Searching crystals of space group P4/mmm that contain antimony for a crystal with a given elastic constant C12

Target: an elastic constant C12 of 157.18 GPa, within 4.00 GPa, among 13 crystals of space group P4/mmm that contain antimony. Each candidate is calculated with PET-OMat-S in UPET 0.3.1, one after the other.

Earlier calculations give the formation energy of each candidate, listed below.

```
candidate  formation energy (eV/atom)
Mg6SbPN2                        -0.68
La6AlSb                         -0.39
FeRu6Sb                          0.20
FePd6Sb                         -0.24
SrHfBiSb5                       -0.18
Ca6SbPN2                        -1.08
FeNi6Sb                         -0.09
InNi2Sb                          0.04
BaRu2Sb2S                       -0.33
MgCuSbBr                        -0.23
Sr6SbPN2                        -0.87
SrHfSb6                         -0.19
BaTi2Sb2S                       -0.93
```

The choice of candidate follows a trend from earlier results for crystals of space group P4/mmm that contain antimony: where the formation energy is higher, the elastic constant C12 is mostly higher as well.

For Sr6SbPN2, the first candidate, the result is 18.63 GPa. Too low. The next candidate, FeRu6Sb, has a higher formation energy of 0.20 eV/atom and gives 154.63 GPa. The value meets the target 157.18 GPa within the tolerance, so this crystal is the result of the search.